# Screening crystals that contain hafnium for a given density

The aim is to find, among 11 crystals that contain hafnium, one with a density of 5.23 g/cm³, to within 0.20 g/cm³. Candidates are calculated one after another with r2SCAN, using VASP.

The table below gives the known mean atomic mass of each candidate.

| candidate | mean atomic mass (u) |
|---|---|
| Hf3Ti5N8 (P2/m) | 55.43 |
| Hf2TaNbC4 (C2/m) | 84.86 |
| Hf3Nb2C5 (I4/mmm) | 78.13 |
| Hf3Rh3Si2Ge (P-6) | 108.11 |
| Sr2HfCrO6 (Fm-3m) | 50.17 |
| Ca2HfTiO6 (P4/mmm) | 40.25 |
| Ba2HfPbO6 (P4/mmm) | 75.63 |
| ZrHfO4 (I-4m2) | 55.62 |
| Zr6HfMoO16 (I222) | 44.91 |
| HfO2 (Fd-3m) | 70.16 |
| Hf2Al2O7 (C2/m) | 47.54 |

Among crystals that contain hafnium, a higher mean atomic mass has mostly gone with a higher density in earlier results. The search uses this to pick candidates. For Hf3Ti5N8, the first candidate, the result is 8.90 g/cm³. Above the target. Next is Ca2HfTiO6, with a mean atomic mass of 40.25 u, which is lower. The calculation gives 5.33 g/cm³. After two runs, Ca2HfTiO6 meets the target of 5.23 g/cm³ with 5.33 g/cm³.